Which of the 8 crystals of space group P4/mmm that contain carbon has a c-axis Drude plasma energy of 6.77 eV, within 0.06 eV, is found by calculating candidates in turn with r2SCAN in the unnamed plane-wave code. Previous calculations provide the Fermi velocity of all candidates. They are collected in the following table.

```
candidate,mean Fermi velocity (×10⁵ m/s)
TaNbC2,9.059
TiVC2,4.595
HfTaCN,9.238
ZrNbC2,7.079
Zr2CN,8.529
HfTaC2,8.508
TiNbCN,7.749
HfNbCN,8.002
```

In earlier results for crystals of space group P4/mmm that contain carbon, the Fermi velocity and the c-axis Drude plasma energy mostly rise together: a higher Fermi velocity, a higher c-axis Drude plasma energy. This trend guides the search among the candidates.

For HfTaCN, the first candidate, the calculated c-axis Drude plasma energy is 8.05 eV. To lower the result, ZrNbC2 is taken next, with a lower Fermi velocity of 7.079 ×10⁵ m/s. It gives 6.43 eV. A line through the last two points meets the target at a Fermi velocity of about 7.532 ×10⁵ m/s. TiNbCN, with 7.749 ×10⁵ m/s, lies closest and yields 7.57 eV. After three runs, the search stops here. The rule and the results so far place the Fermi velocity of the wanted crystal between 7.079 ×10⁵ m/s and 7.749 ×10⁵ m/s. No untried candidate has a Fermi velocity in that range. The closest value came from ZrNbC2, with 6.43 eV.